A target effective hole mass among crystals of three elements

Using VASP 6.6.1 and PBEsol, the effective hole mass of 13 crystals of three elements is calculated one candidate at a time until a value of 2.56 mₑ within 0.10 mₑ is found. Listed below is the minimum direct gap of every candidate, as known from earlier calculations.

| candidate | minimum direct gap (eV) |
|---|---|
| LaLuSe3 (C2/m) | 0.98 |
| Ce2HfO6 (P-3m1) | 1.73 |
| NaSbN2 (R-3m) | 1.97 |
| Ba3Lu2S6 (I4/mmm) | 1.38 |
| SiGe3O8 (Immm) | 2.26 |
| Ga5As4P (Imm2) | 0.66 |
| ScBSe3 (R-3c) | 1.43 |
| Al7Sb4P3 (R3m) | 0.35 |
| TiSi3O8 (C2/m) | 1.71 |
| In4AsP3 (P-43m) | 0.31 |
| Ca4Sb2O (I4/mmm) | 1.08 |
| SrBe2N2 (I4/mcm) | 2.02 |
| NbVO5 (Cc) | 2.13 |

Earlier results for crystals of three elements show that those with a larger minimum direct gap mostly have a larger effective hole mass. For crystals of three elements, this is used to guide the choice.

1. The first candidate is NbVO5, with a calculated effective hole mass of 2.68 mₑ.
2. As the last value lies above the target, NaSbN2, with a smaller minimum direct gap of 1.97 eV, follows. It yields 1.73 mₑ.
3. The last two results, joined by a straight line, point to a minimum direct gap of about 2.11 eV. The candidate SrBe2N2, with 2.02 eV, lies closest and gives 2.54 mₑ.

This crystal is therefore the one sought, and the search ends after three runs.